The task is to find, among 11 crystals that contain germanium, a crystal whose maximum zone-centre phonon frequency without LO shift is 218.4 cm⁻¹, within 20.0 cm⁻¹. Each candidate is calculated in turn with MACE-MPA-0 as implemented in MACE 0.3.16. Values of the mean nearest-neighbour distance are already available for all candidates from earlier calculations and are summarized in the following table.

```
candidate	structure	mean nearest-neighbour distance (Å)
VGe2Sn	Pmm2	2.59
VGeSnC	P3m1	2.22
HfCu2GeO4	P-3m1	1.92
HfTiSiGe	P2_1/m	2.58
Sr2OsGeO6	Fm-3m	2.10
HfGe2SnO6	I4/m	2.14
NiIr2SiGe2	P3m1	2.50
Ge5Pb	P3m1	2.52
Al3Ge	P6_3/mmc	2.84
SiGe5P8	Pm	2.32
GeSn5O6	Cm	2.19
```

The choice of the next candidate follows a tendency seen in earlier results for crystals that contain germanium, where a larger mean nearest-neighbour distance mostly goes with a lower maximum zone-centre phonon frequency without LO shift. Starting with VGeSnC, we obtain a maximum zone-centre phonon frequency without LO shift of 598.0 cm⁻¹. The value exceeds the target, so we turn to a larger mean nearest-neighbour distance and calculate Al3Ge (2.84 Å), which yields 217.7 cm⁻¹. With this result, the crystal sought has been found, after two runs in total.